The aim is to find, among 11 crystals of space group P-62m that contain arsenic, a crystal whose formation energy is -0.8760 eV/atom within 0.0400 eV/atom. Each candidate is calculated in turn with PBE in GPAW. Earlier calculations give the mean nearest-neighbour distance of each candidate, as listed below.

| candidate | mean nearest-neighbour distance (Å) |
|---|---|
| Ca3Ag3As2P | 2.82 |
| Ba2NaLiAs2 | 3.12 |
| Hf3As2S3 | 2.59 |
| TaAs | 2.54 |
| MnFeAs | 2.43 |
| NaScAg2As2 | 2.76 |
| Fe2As | 2.38 |
| CaAgAs | 2.85 |
| CaLiAs | 2.84 |
| MnRuAs | 2.52 |
| CaInAs | 3.05 |

Within crystals of space group P-62m that contain arsenic, mean nearest-neighbour distance and formation energy mostly move in opposite directions in earlier results, with a larger mean nearest-neighbour distance giving a lower formation energy. This guides which candidate comes next.

MnRuAs comes first. Its formation energy is -0.1664 eV/atom. The result is too high. Next is CaAgAs, whose mean nearest-neighbour distance is larger at 2.85 Å, and it gives -0.7844 eV/atom. That is too high, so a crystal with a larger mean nearest-neighbour distance comes next: CaInAs, with 3.05 Å. It gives -0.5697 eV/atom. CaInAs goes the wrong way, which shows that mean nearest-neighbour distance is not all that matters. The search continues from here. Since the value is too high, Ba2NaLiAs2 follows, with its larger mean nearest-neighbour distance of 3.12 Å. The result is -0.9016 eV/atom. This crystal meets the target within the tolerance, which ends the search.